This section determines the biaxial strain in the (0001) plane at which Ru4SiGe3 (R3) has an in-plane stress of 5.63 GPa, within 0.70 GPa, using PBE in VASP. Only the following settings are available for the runs: -2, -1, +1 and +2 %.

The search begins at +2 %, which gives 7.00 GPa.

Because more stretching needs more tensile stress, a value that is too high calls for a move toward +1 %. The run there gives 3.65 GPa. No setting reaches the target. The results for the neighbouring settings +1 % and +2 % lie on either side of 5.63 GPa, but neither is within the tolerance. Closest is +2 %, at 7.00 GPa. A straight line between the two results crosses 5.63 GPa at about +1.6 %.